### Choice of the biaxial strain in the (001) plane for a wanted band gap in LaAlO3 (cubic perovskite)

For LaAlO3 (cubic perovskite), a band gap of 3.20 eV is wanted, within 0.02 eV. The biaxial strain in the (001) plane that gives it is found from LDA calculations in GPAW. Only the settings 0, +0.75, +1.5 and +2.25 % are available for runs.

The search is started at 0 %. The result is 3.49 eV.

Too high a value was returned by the first run. That run had been made at an extreme setting. For this reason the remaining candidates all lie on one side, and +1.5 % is taken next. The result is 3.20 eV. The result is close enough to 3.20 eV, and the search is complete.